### Finding the pressure that gives CsPbI2Br (P4/mmm) a chosen minimum direct gap

At what pressure does CsPbI2Br (P4/mmm) reach a minimum direct gap of 1.104 eV, to within 0.040 eV? Calculations with MS2 in VASP answer this. For the structures, we used geometries relaxed with PBEsol. The runs are restricted to 0, 1, 2 and 4 GPa. No other settings can be used.

A first calculation at 0 GPa yields 1.324 eV. The first setting tried sits at the edge of the range, and the result was too high. Only settings on one side are left to try. 1 GPa comes next and yields 1.124 eV. That is close enough to the target of 1.104 eV, and the search stops after two runs.